Which biaxial strain in the (0001) plane gives GaIn3SbAs3 (R3m) a strain normal to the plane of 0.285 %, within 0.050 %? Runs with PBE in VASP 6.6.1 are used to find it. Runs are available only at -1, -0.5, +0.5 and +1 %.

At +0.5 %, the first run gives -0.260 %. So far the result is too low. Because a crystal that is stretched in a plane usually gets thinner across it, the search moved to -0.5 %. That run gave 0.265 %. No further runs are needed. The tolerance is met.